The question here is which of 10 crystals that contain nickel has a minimum optical phonon frequency of 40.3 cm⁻¹, to within 3.0 cm⁻¹. I calculated the minimum optical phonon frequency of the candidates one after another with PBEsol, using the unnamed code.

Table 1 lists the volume per atom of each candidate, taken from earlier calculations.

```
candidate,structure,volume per atom (Å³)
ThNi2,cubic Laves,15.630
Al3NiAgIr,P4mm,13.695
Ni2AsP,C2/m,12.983
CeGaNi2As,I4mm,16.040
NiPd3Si8,Pm-3m,15.155
Zn2Ni6C,Fm-3m,10.392
NiSi,Pmmn,11.315
Co2NiTe4,spinel,20.260
NiMo3,Pm-3n,14.087
Zn2Ni2AsP,P4mm,13.061
```

Within crystals that contain nickel, earlier calculations show that the minimum optical phonon frequency mostly moves against the volume per atom, such that a larger volume per atom means a lower minimum optical phonon frequency. The search followed this trend.

I began with Zn2Ni6C and found a minimum optical phonon frequency of 128.1 cm⁻¹. The value exceeds the target. I therefore chose a candidate with a larger volume per atom, namely CeGaNi2As (16.040 Å³), and obtained 41.1 cm⁻¹. This matches the target of 40.3 cm⁻¹ within the tolerance, so the search ended here after two runs.